**Matching a wanted electron affinity within films with (101) faces that contain oxygen**

r2SCAN calculations in VASP 6.6.1, one candidate at a time, seek an electron affinity of 2.93 eV (within 0.10 eV) among 11 films with (101) faces that contain oxygen.

Earlier calculations give the following values of band gap for the candidates:

```json
[
  {"candidate": "ZrSO(101)", "crystal structure": "P4/nmm", "film": "9.3 Å", "band gap (eV)": 1.7},
  {"candidate": "GeO2(101)", "crystal structure": "rutile", "film": "12.1 Å", "band gap (eV)": 2.4},
  {"candidate": "LaClO(101)", "crystal structure": "P4/nmm", "film": "14.2 Å", "band gap (eV)": 4.5},
  {"candidate": "CaWO4(101)", "crystal structure": "I4_1/a", "film": "14.2 Å", "band gap (eV)": 4.6},
  {"candidate": "Bi2SeO2(101)", "crystal structure": "I4/mmm", "film": "3.7 Å", "band gap (eV)": 1.9},
  {"candidate": "SiO2(101)", "crystal structure": "P4_12_12", "film": "8.2 Å", "band gap (eV)": 6.2},
  {"candidate": "BiVO4(101)", "crystal structure": "I4_1/a", "film": "14.0 Å", "band gap (eV)": 2.7},
  {"candidate": "TeO2(101)", "crystal structure": "P4_12_12", "film": "12.2 Å", "band gap (eV)": 3.0},
  {"candidate": "ZrO2(101)", "crystal structure": "P4_2/nmc", "film": "11.8 Å", "band gap (eV)": 4.2},
  {"candidate": "Hf2N2O(101)", "crystal structure": "I4/mmm", "film": "11.2 Å", "band gap (eV)": 2.8},
  {"candidate": "SnO2(101)", "crystal structure": "rutile", "film": "5.3 Å", "band gap (eV)": 1.4}
]
```

Among films with (101) faces that contain oxygen, those with a larger band gap have mostly had a smaller electron affinity in earlier results, and the choice of candidates follows this.

The search starts with SiO2(101), whose electron affinity comes out as 2.82 eV. Too low, hence a smaller band gap. CaWO4(101), at 4.6 eV, gives 1.82 eV. CaWO4(101) moved the result away from the target, so the band gap is not the only factor. The search continues. To bring the value up, TeO2(101) with a smaller band gap (3.0 eV) is calculated next: 3.29 eV. Too high, hence a larger band gap. ZrO2(101), at 4.2 eV, gives 2.89 eV. This crystal meets the target 2.93 eV within the tolerance and ends the search after four runs.